This entry finds the biaxial strain in the (001) plane at which the mean nearest-neighbour distance of FeTe (Cmme) reaches 2.539 Å, within 0.001 Å. Calculations with rev-vdW-DF2 in VASP 6.6.1 supply each value. Runs are possible at -2.4, -1.2, 0, +1.2 and +2.4 % only.

The search begins at 0 %, which yields 2.532 Å.

So far the result is too low, and stretching a crystal usually moves its atoms apart. The next run therefore uses +1.2 % and yields 2.535 Å.

A straight line through the two latest results meets the target near +2.8 %. The closest available setting is +2.4 %, which gives 2.539 Å.

This lies within the tolerance, so the search stops here.